W3MoO12 (Pmmm): determination of the strain along [100] under uniaxial stress required for a specified density

The task is to find the strain along [100] under uniaxial stress at which the density of W3MoO12 (Pmmm) reaches 6.032 g/cm³, to within 0.005 g/cm³. Calculations with CHGNet 0.3.0 in the chgnet package are used to answer it. For this study, calculations are possible at -1, -0.5, 0, +0.5 and +1 % and at no other setting.

At -0.5 % the result is 6.084 g/cm³.

With the current result too high, the search moves to +0.5 %, because stretching a crystal usually lowers its density. The new value is 6.032 g/cm³.

That lies within tolerance, and no further runs are needed.